We seek, among 10 crystals that contain boron, a crystal with a band gap of 0.77 eV to within 0.03 eV. Each candidate is calculated in turn with PBEsol, using Quantum ESPRESSO 7.5.

The table below gives the mean nearest-neighbour distance of every candidate, taken from earlier calculations.

\begin{tabular}{lrr}
\hline
candidate & structure & mean nearest-neighbour distance (Å) \\
\hline
Al2InBP4 & P3m1 & 2.2493 \\
AgBO2 & P2\_1/c & 1.5922 \\
B6Bi & R-3m & 1.8188 \\
Fe5CoNi2B8 & Pm & 1.9474 \\
Hf4BC3 & Pm-3m & 2.3246 \\
AlBAsN & P3m1 & 1.7925 \\
HfTiB2 & Pmc2\_1 & 2.1173 \\
GaBP2 & P-4m2 & 2.1019 \\
Al3BAs4 & R3m & 2.3121 \\
Ti3PbB & Pm-3m & 2.3293 \\
\hline
\end{tabular}

Earlier results for crystals that contain boron show that those with a larger mean nearest-neighbour distance mostly have a smaller band gap. This guides the choice among the candidates.

The first candidate is Ti3PbB, whose band gap comes out as 0.00 eV. Being too low, this points towards a smaller mean nearest-neighbour distance. The candidate B6Bi, with a mean nearest-neighbour distance of 1.8188 Å, gives 0.76 eV. The value lies within the tolerance, so this is the crystal the search was meant to find.